Which of the crystals that contain lanthanum reaches the wanted maximum zone-centre phonon frequency without LO shift

The search covers 12 crystals that contain lanthanum and looks for a maximum zone-centre phonon frequency without LO shift of 271.89 cm⁻¹, allowing 20.00 cm⁻¹. Candidates are calculated singly with PBE, using the unnamed plane-wave code.

The following table gives the bulk modulus of the candidates, taken from calculations made earlier.

```json
[
  {"candidate": "BaLaCu2O6 (P4/mmm)", "bulk modulus (GPa)": 142.54},
  {"candidate": "CaLaAl2O6 (Fm-3m)", "bulk modulus (GPa)": 175.39},
  {"candidate": "La2FeCoSi2 (P-4m2)", "bulk modulus (GPa)": 56.13},
  {"candidate": "KLaSn2O6 (Pmm2)", "bulk modulus (GPa)": 128.51},
  {"candidate": "La4InSi4Sn (P4/m)", "bulk modulus (GPa)": 61.69},
  {"candidate": "KLaZrTiO6 (P2/m)", "bulk modulus (GPa)": 160.93},
  {"candidate": "La4InGe4Sn (P4/m)", "bulk modulus (GPa)": 58.85},
  {"candidate": "La2Pb (P6_3/mmc)", "bulk modulus (GPa)": 43.56},
  {"candidate": "CaLaTa2O6 (Fm-3m)", "bulk modulus (GPa)": 189.81},
  {"candidate": "LaZn3Si2 (P6/mmm)", "bulk modulus (GPa)": 75.63},
  {"candidate": "LaTi2CuO6 (P4/mmm)", "bulk modulus (GPa)": 184.52},
  {"candidate": "La2NiS4 (I4/mmm)", "bulk modulus (GPa)": 64.48}
]
```

Among crystals that contain lanthanum, earlier results show that those with a higher bulk modulus mostly have a higher maximum zone-centre phonon frequency without LO shift. This guides the choice of the next candidate.

The first candidate is LaZn3Si2, whose maximum zone-centre phonon frequency without LO shift comes out as 295.45 cm⁻¹. This is too high, so the next candidate should have a lower bulk modulus. The choice is La2NiS4, whose bulk modulus is 64.48 GPa, and it gives 273.63 cm⁻¹. This crystal satisfies the target within the tolerance, which ends the search after two runs.